### Matching a target mean nearest-neighbour distance within crystals of two elements

A mean nearest-neighbour distance of 1.8495 Å, within 0.0400 Å, is sought among 9 crystals of two elements. The mean nearest-neighbour distance of each candidate is obtained separately from a PBEsol calculation in VASP. What is known beforehand is the mean atomic mass of each candidate, as given below.

```json
[
  {"candidate": "MgTi2", "structure": "P6_3/mmc", "mean atomic mass (u)": 40.0},
  {"candidate": "WMo", "structure": "P2_1/m", "mean atomic mass (u)": 139.9},
  {"candidate": "Fe5Ni3", "structure": "C222", "mean atomic mass (u)": 56.9},
  {"candidate": "Pt2Si", "structure": "antifluorite", "mean atomic mass (u)": 139.4},
  {"candidate": "Al4Ag3", "structure": "C2/m", "mean atomic mass (u)": 61.6},
  {"candidate": "As3N5", "structure": "Imm2", "mean atomic mass (u)": 36.9},
  {"candidate": "MnGa", "structure": "P2_13", "mean atomic mass (u)": 62.3},
  {"candidate": "SiC", "structure": "I2_12_12_1", "mean atomic mass (u)": 20.0},
  {"candidate": "Zn3Bi2", "structure": "Pn-3m", "mean atomic mass (u)": 122.8}
]
```

The choice is guided by earlier results for crystals of two elements, in which the mean atomic mass and the mean nearest-neighbour distance mostly rise together.

Starting with Zn3Bi2, the calculation gives 2.7957 Å.

As the result is too high, the search moves to a lower mean atomic mass and takes As3N5 (36.9 u), which comes out at 1.8246 Å.

The value is close enough to the target of 1.8495 Å, so the search ends with this crystal.